Selecting from crystals of space group Fm-3m by their mean nearest-neighbour distances

The aim of this search is to find which of 16 crystals of space group Fm-3m has a mean nearest-neighbour distance of 2.807 Å, within 0.040 Å. The mean nearest-neighbour distance is calculated with r2SCAN in the unnamed code for one candidate at a time. The mean atomic mass of every candidate is already known and is listed in the following table.

| candidate | mean atomic mass (u) |
|---|---|
| AlRu7 | 92 |
| YH3 | 23 |
| Ni7Cu | 59 |
| Ba2FePbO6 | 63 |
| LiAg7 | 95 |
| Cs3As | 118 |
| Cs2SnCl6 | 66 |
| YCd3 | 107 |
| Cs2AlCuBr6 | 84 |
| Cu7Ge | 65 |
| Ta3Nb | 159 |
| Ba2HfTiSe6 | 97 |
| InAg6Sn | 110 |
| Sr2NbGaO6 | 43 |
| Au7Pd | 186 |
| LiOsGe2O6 | 44 |

Earlier results suggest a useful rule for crystals of space group Fm-3m: where the mean atomic mass is higher, the mean nearest-neighbour distance is mostly larger as well. The search followed this rule in choosing candidates. The first candidate is YH3, and its mean nearest-neighbour distance comes out as 2.233 Å. With the result too low, Cs2AlCuBr6 is chosen next for its higher mean atomic mass of 84 u. It gives 2.805 Å. The result agrees with the target of 2.807 Å within the tolerance, and the search among the crystals ends here.